At which pressure would the lattice parameter c of Ga2In3As3P2 (R3m) come to 50.0902 Å, within 0.0300 Å? This was determined by PBEsol calculations in VASP 6.6.1. Runs were possible only at the following settings: 0, 1, 2 and 3 GPa.

The search began at 0 GPa, which gave 50.7234 Å. At this point the result was too high. It is known that pressure usually shortens the lattice parameters. The search therefore moved to 1 GPa, which gave 50.4950 Å.

A linear estimate from the last two runs put the target at about 2.8 GPa, so the next run was made at the nearest available setting, 3 GPa. It gave 50.0774 Å. This value was accepted as within the tolerance, which ended the search.

The runs are tabulated below in the order in which they were performed.

```
pressure (GPa),c (Å)
0,50.7234
1,50.4950
3,50.0774
```